Let's find a crystal among 12 crystals of four elements whose shear modulus is 35 GPa, within 4 GPa. We run UPET 0.3.1 with PET-MAD-S 1.6 on one candidate at a time. Earlier calculations give us the mean nearest-neighbour distance of every candidate, as listed here:

```
candidate           mean nearest-neighbour distance (Å)
Cu2HgGeTe4 (Ama2)                                  2.59
ThLaRu6B4 (P6/mmm)                                 2.35
ZnCdHgTe3 (P1)                                     2.71
Cd4TeSe2S (Cm)                                     2.63
CdHgSeS (Pmm2)                                     2.59
Hf2GeSnC2 (P3m1)                                   2.22
Hf2Ti3Mo3N8 (Pm)                                   2.11
Al5Ga3Sb4As4 (Cm)                                  2.52
Ta2Mo2CN (P2/m)                                    2.13
MgHgTeSe (R3m)                                     2.70
YGaIn4N6 (Cm)                                      2.08
CsWN2F (P4/mmm)                                    2.21
```

We can use a trend from earlier results: among crystals of four elements, when the mean nearest-neighbour distance goes up, the shear modulus mostly goes down. So when the shear modulus should be lower, we pick a candidate whose mean nearest-neighbour distance is larger. We start with ThLaRu6B4, and its shear modulus comes out as 111 GPa. The result exceeds the target. The next choice, ZnCdHgTe3, has a larger mean nearest-neighbour distance of 2.71 Å and gives 16 GPa. A straight line through the last two results puts the target at a mean nearest-neighbour distance of about 2.64 Å. Of the crystals left, Cd4TeSe2S comes closest with 2.63 Å, and it gives 14 GPa. With Cd4TeSe2S we actually got further from the target, which the rule of thumb didn't predict. Clearly the mean nearest-neighbour distance doesn't decide everything. As the result falls short of the target, Al5Ga3Sb4As4, with a smaller mean nearest-neighbour distance of 2.52 Å, is calculated next and gives 32 GPa. This is the crystal we were looking for, so the search ends here.